# Al6SbAs4P (C222): share of As replaced by Te required for a given distance to the site's neighbours

The share of As replaced by Te at which the distance to the site's neighbours of Al6SbAs4P (C222) equals 2.697 Å, to within 0.002 Å, is found by calculations in VASP with r2SCAN. Runs can be carried out at 0, 6.25, 12.5 and 25 % and at no other setting.

First run: 12.5 %, result 2.702 Å. This is too high. One run does not show which way to go, so a second run is made at 0 %. It gives 2.460 Å.

The results at 0 % and 12.5 % bracket the target. A run at 6.25 %, which lies between them, gives 2.696 Å. The result lies within the tolerance, and the search stops here, after three runs.